Among 13 crystals of space group R-3m, we look for a Debye temperature of 661 K within 20 K, computing each candidate with PBEsol in the unnamed plane-wave code.

We take the mean nearest-neighbour distance of each candidate from earlier calculations and collect it in the table below.

| candidate | mean nearest-neighbour distance (Å) |
|---|---|
| TiNbAl2Ru4 | 2.61 |
| Sn8Te4SeS3 | 2.96 |
| HfNiSi4 | 2.37 |
| TaNb3P4 | 2.51 |
| CaPbCl4 | 2.88 |
| TaSiC2 | 2.09 |
| AlIn3N4 | 2.23 |
| TaSiGe2 | 2.57 |
| Ti3Co4Ag | 2.44 |
| LiTiO2 | 2.05 |
| Zr5Al2C3 | 2.42 |
| TiNiSi4 | 2.35 |
| Nb2Mo3 | 2.73 |

Among crystals of space group R-3m, a larger mean nearest-neighbour distance has mostly gone together with a lower Debye temperature in earlier results, and the search makes use of this.

Candidate one is LiTiO2, which yields 748 K.

To lower the result, we pick TaSiC2, whose mean nearest-neighbour distance is larger at 2.09 Å. The calculation gives 664 K.

This crystal is the one the search looks for, and the search ends after two runs.